The question here is which pressure gives YNbO4 (P2_1) a volume per atom of 11.24 Å³, within 0.03 Å³. It is answered by a series of PBEsol calculations in Quantum ESPRESSO. Calculations are available only at the settings 0, 1.5, 3 and 6 GPa.

The initial run is made at 0 GPa and gives 11.77 Å³. It is established that pressure lowers the volume per atom. Since the value so far is too high, the search moved to 3 GPa, where the calculation gave 11.52 Å³. From the last two runs, a linear estimate puts the target at roughly 6.4 GPa. At 6 GPa, the nearest setting available, the result is 11.26 Å³. Since this value is within the tolerance of the target value, no further runs are needed.